## Which of the crystals of space group P2_1/m has the wanted minimum direct gap

There are 16 crystals of space group P2_1/m to choose from. The aim is a minimum direct gap of 2.1 eV, within 0.2 eV. Candidates are calculated one after the other with r2SCAN in the unnamed plane-wave code. Earlier calculations give the mean nearest-neighbour distance of each candidate. The table lists them.

\begin{tabular}{lr}
\hline
candidate & mean nearest-neighbour distance (Å) \\
\hline
Si2CN4 & 1.5762 \\
Sc2GaInN4 & 2.2045 \\
YGa2N3 & 1.9793 \\
TaVO5 & 1.7840 \\
Si3Ge & 2.3661 \\
Th2BrN2Cl & 2.6429 \\
SrAgBiSe3 & 2.8599 \\
YAl2N3 & 2.0198 \\
ZrHfS4 & 2.5662 \\
BeGa2O4 & 1.7312 \\
SrSO3 & 1.7524 \\
SrTiO3 & 1.9512 \\
YSc2N3 & 2.2602 \\
GeSO3 & 1.6377 \\
CdSO3 & 1.6885 \\
Sc2Si2O7 & 1.6909 \\
\hline
\end{tabular}

We use a rule from earlier results for crystals of space group P2_1/m. In these crystals, the minimum direct gap mostly falls as the mean nearest-neighbour distance rises. So a larger mean nearest-neighbour distance points to a smaller minimum direct gap.

The search begins with Sc2GaInN4, which gives 1.8 eV. The value lies below the target. So the next candidate should have a smaller mean nearest-neighbour distance. We take YAl2N3, whose mean nearest-neighbour distance is 2.0198 Å. The result is 2.0 eV. The value meets the target of 2.1 eV. The search ends with this crystal.